This memo records a search among 12 crystals that contain aluminium for a minimum direct gap of 1.3 eV within 0.1 eV, calculating one candidate at a time with HSE06@PBE in GPAW. The geometries used here come from an earlier relaxation with PBE. Known mean atomic mass for all candidates:

```json
[
  {"candidate": "AlGaIn4P6", "structure": "Pm", "mean atomic mass (u)": 61.82},
  {"candidate": "Al2S3", "structure": "C2/m", "mean atomic mass (u)": 30.03},
  {"candidate": "MgAlInO4", "structure": "Imma", "mean atomic mass (u)": 32.87},
  {"candidate": "GaAlN2", "structure": "Pmn2_1", "mean atomic mass (u)": 31.18},
  {"candidate": "Al3InN4", "structure": "Pm", "mean atomic mass (u)": 31.47},
  {"candidate": "InAlN2", "structure": "R-3m", "mean atomic mass (u)": 42.45},
  {"candidate": "Al3In3As2P4", "structure": "Cm", "mean atomic mass (u)": 58.26},
  {"candidate": "Al7GaN8", "structure": "P3m1", "mean atomic mass (u)": 23.17},
  {"candidate": "LiAlO2", "structure": "P6_3/mmc", "mean atomic mass (u)": 16.48},
  {"candidate": "AlAuSe2", "structure": "P6_3/mmc", "mean atomic mass (u)": 95.47},
  {"candidate": "Al2GaInSb4", "structure": "P-4m2", "mean atomic mass (u)": 90.69},
  {"candidate": "Ga3AlN4", "structure": "Pmc2_1", "mean atomic mass (u)": 36.52}
]
```

The choice of candidate follows a trend seen in earlier results for crystals that contain aluminium. There, a higher mean atomic mass mostly comes with a smaller minimum direct gap. Candidate 1: Al3In3As2P4. Result: 1.9 eV. The last value is too high. Moving to a higher mean atomic mass, the next candidate is Al2GaInSb4, with 90.69 u. It gives 0.9 eV. To raise the value, a crystal with a lower mean atomic mass is taken: AlGaIn4P6, at 61.82 u. Its result is 1.5 eV. Search closed without a match. The results so far and the search rule place the wanted crystal at a mean atomic mass between 61.82 u and 90.69 u. None of the untried candidates falls in that interval. Closest result: AlGaIn4P6, at 1.5 eV.